# Search over pressure for a given volume per atom in Mg2ZnGe3S6 (P2/m)

At which pressure does the volume per atom of Mg2ZnGe3S6 (P2/m) reach 17.249 Å³, within 0.100 Å³? This is answered with CHGNet 0.3.0 calculations in the chgnet package. Calculations can be carried out only at the following settings: 0, 3, 6 and 9 GPa.

Starting at 3 GPa, the result is 17.931 Å³.

So far the result is too high, and pressure lowers the volume per atom. This points to 9 GPa as the next setting, which yields 16.635 Å³.

Drawing a straight line through the last two results points to about 6.2 GPa. At 6 GPa, the nearest setting available, the result is 17.235 Å³.

The search is complete, since this value is within the tolerance.